# Finding a crystal with a given longitudinal speed of sound among crystals of three elements

Here is our question. Which of 15 crystals of three elements has a longitudinal speed of sound of 3.197 km/s, within 0.300 km/s? We calculate the longitudinal speed of sound for one candidate at a time, using PET-MAD-S 1.6 in UPET 0.3.1.

Earlier calculations give the mean nearest-neighbour distance of each candidate. The table below lists these values.

```
candidate  structure  mean nearest-neighbour distance (Å)
Cd3Se2S         Immm                                2.768
CuAg2Sn       Pmn2_1                                2.825
CsPbI3        P4/mbm                                3.353
Ca3SnTe4       Pm-3m                                3.187
Ga2InN3         Immm                                2.111
Sc4AlN5         R-3m                                2.189
LiSbTe2        P-3m1                                3.029
Ti3VC4        I4/mmm                                2.137
WMoO6         P4/nmm                                1.801
Cd4HgTe5         R3m                                2.838
Ta2WMo3         Amm2                                2.726
Li3AuBr4      I4/mmm                                2.714
Zn3SnTe4       Pm-3m                                2.950
CuAu3Si4        P2/m                                2.480
Zn4TeS3         Amm2                                2.377
```

For crystals of three elements, a larger mean nearest-neighbour distance mostly goes with a lower longitudinal speed of sound. Earlier results show this. It helps us pick the next candidate.

1. We start with Ga2InN3. The calculation gives 6.976 km/s.
2. The value lies above the target. The next candidate should have a larger mean nearest-neighbour distance. CuAg2Sn has 2.825 Å, and it gives 3.557 km/s.
3. A straight line through the last two results puts the target at a mean nearest-neighbour distance of about 2.900 Å. Of the remaining candidates, Zn3SnTe4 comes nearest (2.950 Å), and it gives 3.832 km/s.
4. The result for Zn3SnTe4 is a surprise. It lies further from the target, although the mean nearest-neighbour distance suggested otherwise. The mean nearest-neighbour distance is not the only factor. The search continues. Since the result is too high, we move to LiSbTe2, whose mean nearest-neighbour distance of 3.029 Å is larger. Its result is 3.053 km/s.

So this crystal matches the target of 3.197 km/s. We can stop the search now.